## Determination of the biaxial strain in its plane that yields a target minimum direct gap in WS2 (single layer)

For WS2 (single layer), the biaxial strain in its plane is sought that yields a minimum direct gap of 2.16 eV, with a tolerance of 0.03 eV. Answers are obtained from HSE06 calculations carried out with VASP. The geometries used here were obtained from an earlier relaxation with PBE. Runs could be performed exclusively at -2, -1, 0, +1 and +2 %, and no intermediate settings were considered.

At 0 %, the first result is 2.30 eV.

The first value is above the target, and a single point cannot show the trend. A run at −1 % therefore follows, giving 2.46 eV.

From a linear estimate through the last two points, the target is expected near +0.9 %. We therefore run at +1 %, the closest available setting, and obtain 2.15 eV.

With this result inside the tolerance, the search is complete after three runs in total.